The aim is to locate the biaxial strain in the (110) plane for which the in-plane stress of Ba3TiO5 (I4/mcm) comes to 0.6 GPa within 0.1 GPa, using PBE in VASP 6.6.1. We can run the calculation at -1, -0.5, +0.5 and +1 % and at no other setting.

At +1 %, the first result is 1.2 GPa.

At this point the result is too high. We know that more stretching needs more tensile stress, so the search moves to +0.5 %, and that run gives 0.6 GPa.

The result is within the tolerance, which ends the search after two runs.